There are 11 crystals that contain fluorine to choose from, and the one wanted has a minimum direct gap of 4.7 eV, to within 0.2 eV. Its minimum direct gap is found by calculations with PBE in GPAW, done for one candidate after another. The table below lists the formation energy of each candidate, taken from earlier calculations.

<table>
<tr><th>candidate</th><th>formation energy (eV/atom)</th></tr>
<tr><td>CsTlAs2F12 (P-1)</td><td>-2.26</td></tr>
<tr><td>Na2YTe2F (Cmmm)</td><td>-1.67</td></tr>
<tr><td>Cs4AgF5 (C2/m)</td><td>-2.27</td></tr>
<tr><td>BaHfO2F2 (R3m)</td><td>-3.36</td></tr>
<tr><td>Cu2IF (Pmc2_1)</td><td>-0.58</td></tr>
<tr><td>RbK3F4 (Cmmm)</td><td>-2.69</td></tr>
<tr><td>CdF2 (fluorite)</td><td>-2.16</td></tr>
<tr><td>Sr3PbF8 (Cmmm)</td><td>-3.53</td></tr>
<tr><td>K2Au2I3F3 (Fmm2)</td><td>-1.20</td></tr>
<tr><td>Cs4HI2F (Cmmm)</td><td>-1.47</td></tr>
<tr><td>LiZnF3 (Pnma)</td><td>-2.52</td></tr>
</table>

Earlier results for crystals that contain fluorine show that those with a higher formation energy mostly have a lower value of the minimum direct gap. This was used to guide the choice of candidates. Cu2IF is calculated first, with a result of 1.2 eV. Since the result is below the target, a crystal with a lower formation energy is chosen next. This is Cs4AgF5, whose formation energy is -2.27 eV/atom, and it gives 3.6 eV. A straight line through the two latest results points to a formation energy near -3.04 eV/atom. The remaining candidate closest to this is BaHfO2F2 (-3.36 eV/atom). The calculation yields 4.6 eV. This is within the tolerance of the target, so this crystal is the one that was looked for.